# Finding the biaxial strain in the (11-20) plane that gives Ta2W3MoN6 (P3m1) the required mean nearest-neighbour distance

Target: a mean nearest-neighbour distance of 2.0178 Å for Ta2W3MoN6 (P3m1), within 0.0020 Å. Setting varied: biaxial strain in the (11-20) plane. Method: PET-OMat-S in UPET. Keep in mind that the calculations are available at 0, +1, +2 and +3 % and at no other settings.

At +1 %, the result is 2.0001 Å. The current value is too low, and stretching a crystal usually moves its atoms apart. This points to +3 % as the next setting. The run gives 2.0360 Å.

A linear estimate from the last two runs puts the target near +2.0 %. We run at +2 %, the closest available setting, and get 2.0166 Å. That meets the target within the tolerance, which ends the search after three runs.